The question is which of 13 crystals of space group P-43m has a mean nearest-neighbour distance of 2.663 Å, within 0.030 Å. I calculated the mean nearest-neighbour distance for one candidate at a time, with r2SCAN in GPAW.

The candidates and their known mean atomic mass:

```
candidate    mean atomic mass (u)
CsK3Na4Se4                  54.84
Si4GeSn3                    67.64
Ge5C3                       49.90
Ti4PdPt3Sn4                113.16
AlB3Sb4                     68.31
ZnHg3S4                     99.42
ZnCd3S4                     66.36
Cu3PS4                      43.73
Rb4TiSe4                    78.40
Zn4TeSe3                    78.25
Mg3Cu3As4                   56.32
Nb2Cd3As4                   91.41
Al4As3P                     45.46
```

The choice was guided by earlier results for crystals of space group P-43m. In those, a higher mean atomic mass mostly came with a larger mean nearest-neighbour distance.

1. The search began with AlB3Sb4. That gives 2.361 Å.
2. This falls short. Nb2Cd3As4 has a higher mean atomic mass, 91.41 u, so I tried it next. It gives 2.581 Å.
3. The linear estimate from the last two results points to a mean atomic mass near 100.02 u. The closest remaining candidate is ZnHg3S4, with 99.42 u. Its result is 2.430 Å.
4. With ZnHg3S4, the rule of thumb failed. Other factors besides mean atomic mass matter here. Since the value is below the target, the next candidate has a higher mean atomic mass: Ti4PdPt3Sn4 at 113.16 u, giving 2.663 Å.

That matches the target of 2.663 Å. The search ends with this crystal, after four runs.